AM05 calculations with VASP locate the pressure giving Na2GeO3 (Cmc2_1) an effective hole mass of 3.166 mₑ (tolerance 0.060 mₑ). The accessible settings are restricted to 0, 5, 10, 15 and 20 GPa.

The run at 0 GPa returns 3.472 mₑ.

The opening run at an extreme setting came out too high, which leaves settings on one side only. At 5 GPa, the value is 3.195 mₑ. With this result within tolerance, the search for 3.166 mₑ ends.